The aim was to find the share of Ga replaced by In at which the Young's modulus of AlGa3O6 (R3) reached 224.83 GPa, within 3.00 GPa. Each run was a SevenNet-0 calculation in SevenNet. Only 0, 33.3, 66.7 and 100 % were available as settings for the runs.

The first run, at 100 %, gave 169.84 GPa. Starting from an extreme setting gave a value that was too low. With every remaining setting on one side, 33.3 % was tried next, and the result was 200.37 GPa.

Continuing the same way, the next run was made at 0 %, giving 225.01 GPa. That value was close enough to 224.83 GPa, and the search stopped there, having taken three runs.